# Searching crystals with the rock-salt structure for a chosen minimum direct gap

We look for a crystal with a minimum direct gap of 2.69 eV within 0.20 eV among 15 crystals with the rock-salt structure. Each candidate gets its own PBE calculation in FLEUR. We take the crystal structures from an earlier relaxation with PBEsol.

For each candidate, the mean atomic mass is already known:

| candidate | mean atomic mass (u) |
|---|---|
| AlN | 20 |
| CsH | 67 |
| SrTe | 108 |
| KI | 83 |
| RbCl | 60 |
| PbSe | 143 |
| TlF | 112 |
| BaO | 77 |
| NaF | 21 |
| AgBr | 94 |
| MgSe | 52 |
| AgCl | 72 |
| SrS | 60 |
| CuCl | 49 |
| BaS | 85 |

We let earlier results guide the choice: for crystals with the rock-salt structure, the minimum direct gap is mostly smaller where the mean atomic mass is higher.

We start with AlN, which gives 5.67 eV.

That is too high, so we take a crystal with a higher mean atomic mass: KI, with 83 u. It gives 4.03 eV.

Fitting a straight line to the last two results places the target at a mean atomic mass of about 134 u. PbSe, at 143 u, is the closest of those left, and its result is 0.26 eV.

A linear estimate from the last two results suggests a mean atomic mass of roughly 104 u. The closest remaining candidate is SrTe (108 u), which yields 2.42 eV.

We need a lower mean atomic mass and take AgBr, with 94 u. It returns 2.73 eV.

The result satisfies the target 2.69 eV, so the search ends here. It takes five runs.